My question here is which of 12 crystals of space group Cm reaches a mean nearest-neighbour distance of 2.59 Å, with a tolerance of 0.03 Å. I answered it by calculating candidates one after another with PET-OMAD-S in UPET 0.3.1. The table below gives the mean atomic mass of every candidate, which was known before the search began.

```
candidate,mean atomic mass (u)
AlBAs2,46.91
TaAgW3,168.07
Ga2In3As5,85.85
HfWO5,63.19
GeSn,95.67
TiWN,81.90
MgCdTe2,97.98
AlIn2AsP2,65.58
Y2HfTiO7,46.92
Sn9C,108.04
InB5Sb5As,71.05
Ta5WN6,97.72
```

To choose among the candidates, I rely on a trend seen in earlier results for crystals of space group Cm: where the mean atomic mass is higher, the mean nearest-neighbour distance is mostly larger as well.

1. The search starts with Y2HfTiO7. Its mean nearest-neighbour distance is 1.94 Å.
2. Too low. The next choice is therefore Sn9C, with a higher mean atomic mass of 108.04 u. Its result is 2.58 Å.

I thus arrive at Sn9C, whose value of 2.58 Å meets the target of 2.59 Å.